Searching films with (001) faces for a target electron affinity

Target: an electron affinity of 0.8 eV ± 0.1 eV, among 8 films with (001) faces. Each electron affinity is calculated individually with PBEsol in Quantum ESPRESSO 7.5. All calculations start from structures relaxed with PBE. For each candidate, the band gap is already known from previous calculations:

```
candidate,crystal structure,film,band gap (eV)
SnSe(001),rock salt,12.0 Å,0.448
SiO2(001),P4_12_12,8.9 Å,3.528
Hf2Ge3O10(001),–,"7 Å, Hf at the surface",1.438
Sc2AlN3(001),Immm,18.5 Å,0.636
KF(001),rock salt,10.8 Å,5.268
ZrGeSO3(001),–,"11 Å, S at the surface",1.053
ZrGeSeO3(001),–,"11 Å, Se at the surface",0.253
MgHf2O5(001),Cmcm,15.7 Å,3.591
```

In earlier results for films with (001) faces, the electron affinity is mostly smaller where the band gap is larger. The search relies on this within these crystals.

First, ZrGeSeO3(001) is calculated, giving an electron affinity of 4.6 eV.

That is too high, so a crystal with a larger band gap comes next: KF(001), with a band gap of 5.268 eV. It gives 0.8 eV.

It is the crystal that was looked for, found after two runs.